## The electron affinity of films that contain chlorine and the search for a wanted value

Which of 12 films that contain chlorine has an electron affinity of 2.0 eV, within 0.1 eV? To answer this, PBEsol calculations are run in GPAW on one candidate after another.

Earlier calculations provide the band gap of each candidate, and the table below summarises them.

```
candidate        crystal structure                    film  band gap (eV)
NaCl(110)                rock salt                   5.9 Å            4.1
Rb2SnCl6(111)                Fm-3m                  11.7 Å            2.7
Mg2BrCl3(11-20)              P-6m2                   6.5 Å            3.1
K2MgCl4(100)                I4/mmm                   7.4 Å            4.2
Ga2AsCl(100)                Pmn2_1                   8.0 Å            1.2
K3S2Cl3O7(010)                   –   8 Å, S at the surface            3.4
NaAgBrCl(11-20)                R3m                   8.1 Å            2.3
PbCl2(110)                fluorite                  12.2 Å            3.1
KCl(110)                 CsCl type                   7.9 Å            4.3
CsKCl2(110)                      –  9 Å, Cs at the surface            4.0
Cs2TiCl6(111)                Fm-3m                   5.9 Å            2.4
Li2AgCl3(010)                 Immm                   5.2 Å            3.1
```

The choice was guided by a trend seen in earlier results for films that contain chlorine, namely that a larger band gap mostly comes with a smaller electron affinity.

Starting with Cs2TiCl6(111), the calculated electron affinity is 4.3 eV. Since the result lies above the target, the next candidate should have a larger band gap. This is K2MgCl4(100), with 4.2 eV, and its calculation gives 1.8 eV. The last two results define a straight line that reaches the target at a band gap of about 4.1 eV. Of the candidates not yet calculated, NaCl(110) (4.1 eV) is closest, and its result is 1.9 eV. With 1.9 eV, NaCl(110) meets the target of 2.0 eV, and the search ends after three runs.